In this section I look among 12 crystals that contain aluminium for one whose electronic permittivity is 4.64, to within 0.30. Each candidate was calculated in turn with PBE, using VASP.

Earlier calculations provide the band gap of every candidate, and I collect them here.

\begin{tabular}{lrr}
\hline
candidate & structure & band gap (eV) \\
\hline
AlGa4P5 & I-4m2 & 1.61 \\
ScAl2InN4 & I-4 & 2.44 \\
Al2O3 & R-3 & 5.65 \\
RbKAl2Ge2O8 & P3 & 3.73 \\
RbAlO2 & Pna2\_1 & 3.74 \\
AlGa2P3 & I-4m2 & 1.68 \\
AlGaB2N4 & P3m1 & 3.55 \\
Al5GaN6 & R3 & 3.60 \\
KAlGeO4 & P6\_3 & 3.71 \\
Al5GaAsP5 & Pmm2 & 1.45 \\
Al2O3 & Cmcm & 4.26 \\
CsAlO2 & Fd-3m & 4.27 \\
\hline
\end{tabular}

Among crystals that contain aluminium, a larger band gap has mostly gone together with a lower electronic permittivity in earlier results, and I let this guide my choice.

1. For CsAlO2, the first candidate, I obtain 3.23.
2. Too low. The next choice is therefore Al5GaN6, with a smaller band gap of 3.60 eV. Its result is 4.74.

That matches the target of 4.64, and the search among the crystals is complete.